The question is which of 10 crystals that contain hafnium has a formation energy of -3.16 eV/atom, within 0.10 eV/atom. We calculate the formation energy for one candidate at a time, with PBEsol in VASP.

For each candidate, the mean nearest-neighbour distance is known from previous calculations, as listed here.

| candidate | mean nearest-neighbour distance (Å) |
|---|---|
| Zr2HfO6 (C2) | 1.945 |
| ZrHf2TiSe8 (I-42m) | 2.552 |
| CsHfBr3 (P6_3/mmc) | 2.913 |
| Hf4TaNb2VN8 (Fmm2) | 2.181 |
| BaSrHfTiO6 (F-43m) | 2.154 |
| Zr3Hf3AlSn (R-3) | 2.805 |
| Hf5Ge2SnC2 (R3m) | 2.361 |
| HfVCu2O4 (P4/mmm) | 2.141 |
| SrCaHfNbO6 (I-4) | 2.124 |
| MgHfB2O6 (R-3) | 1.527 |

Previous results for crystals that contain hafnium suggest a rule we can use here: a larger mean nearest-neighbour distance mostly comes with a higher formation energy. We pick candidates accordingly.

Run 1: HfVCu2O4, which gives -1.57 eV/atom.

The result is above the target. We therefore choose a candidate with a smaller mean nearest-neighbour distance, namely Zr2HfO6 (1.945 Å), and obtain -3.22 eV/atom.

That meets the target of -3.16 eV/atom, so the search stops with this crystal.